Which of 12 crystals that contain carbon has a bulk modulus of 168 GPa, within 8 GPa? We calculate the bulk modulus for one candidate at a time with PET-OMAD-S in UPET 0.3.1.

Earlier calculations give the volume per atom of every candidate. The values are listed below.

```
candidate,structure,volume per atom (Å³)
Ta2NbCN2,Pm,11.49
HfTa5C6,P-3m1,11.12
HfTaVC3,P3m1,10.59
Si4Ge3Pb2C3,P3m1,18.19
TaNb2WC2,P3m1,13.35
ZrNb2CN2,P3m1,11.14
Ta4BC,I422,13.01
GeSn2C,P3m1,21.60
TaNbC2,C2,10.99
Hf6TaWC8,I4/mmm,11.75
HfSiC2,R3m,13.04
TiWC,I-4m2,12.57
```

The search relies on a rule for crystals that contain carbon. From earlier results, those with a larger volume per atom mostly show a lower bulk modulus.

1. The search begins with Hf6TaWC8, which gives 252 GPa.
2. Too high. We pick a candidate with a larger volume per atom, HfSiC2 (13.04 Å³). The result is 166 GPa.

This crystal meets the target of 168 GPa. The search ends here.